### Searching crystals of space group R3 that contain germanium for a given volume per atom

The aim is to find, among 9 crystals of space group R3 that contain germanium, a crystal with a volume per atom of 22.51 Å³ within 0.40 Å³. Candidates are calculated one after another with PET-MAD-S 1.6 in UPET 0.3.1. Each candidate is listed here with its mean atomic mass, which needs no new calculation.

<table>
<tr><th>candidate</th><th>mean atomic mass (u)</th></tr>
<tr><td>Co4Si3Ge</td><td>49</td></tr>
<tr><td>Li2WGeS6</td><td>46</td></tr>
<tr><td>Li2WGeTe6</td><td>104</td></tr>
<tr><td>Ca3SiGe5</td><td>57</td></tr>
<tr><td>Si12Ge3C</td><td>35</td></tr>
<tr><td>Li2WGeSe6</td><td>74</td></tr>
<tr><td>Si6GeC</td><td>32</td></tr>
<tr><td>Si6GeC5</td><td>25</td></tr>
<tr><td>Zr3Ge3N8</td><td>43</td></tr>
</table>

Among crystals of space group R3 that contain germanium, a higher mean atomic mass mostly goes with a larger volume per atom, according to earlier results. The search uses this to choose the next candidate.

For Zr3Ge3N8, the first candidate, the calculated volume per atom is 12.57 Å³.

The value falls short of the target, so the next choice is Li2WGeSe6, whose mean atomic mass is higher at 74 u. Its result is 22.14 Å³.

The result is close enough to 22.51 Å³, so this crystal is the one the search was looking for.